Candidates are taken from 13 films with (11-20) faces and calculated one by one with Quantum ESPRESSO at the PBEsol level, until one has an ionisation energy within 0.060 eV of 4.523 eV. Table: band gap per candidate, from earlier calculations.

```
candidate	crystal structure	film	band gap (eV)
MgAlGaO4(11-20)	R3m	6.3 Å	2.6
SnPb4Te3S2(11-20)	R-3m	4.4 Å	1.2
Si3Ge(11-20)	P3m1	3.9 Å, H-capped	2.9
Mg2SeS(11-20)	R-3m	7.5 Å	1.5
Na5BrCl4(11-20)	R-3m	4.0 Å	4.3
ZnCdAsI(11-20)	R3m	6.6 Å	1.6
Li2TaNbO6(11-20)	R-3	7.7 Å	2.8
HgTe(11-20)	wurtzite	9.2 Å	0.8
Al5AsP2N2(11-20)	R3m	5.4 Å	0.5
MgZnTe2(11-20)	P3m1	8.8 Å	2.2
MgCd2O3(11-20)	P3m1	6.9 Å	1.1
AlInCu2O4(11-20)	R-3m	7.7 Å	0.3
In3AsPN(11-20)	P3m1	4.0 Å	1.5
```

Trend used for selection, valid for films with (11-20) faces: a larger band gap usually goes with a higher ionisation energy, according to earlier results. The search starts with Al5AsP2N2(11-20), which gives 5.193 eV. The result exceeds the target. The next choice, AlInCu2O4(11-20), has a smaller band gap of 0.3 eV and gives 4.511 eV. This crystal fits the search, which ends after two runs.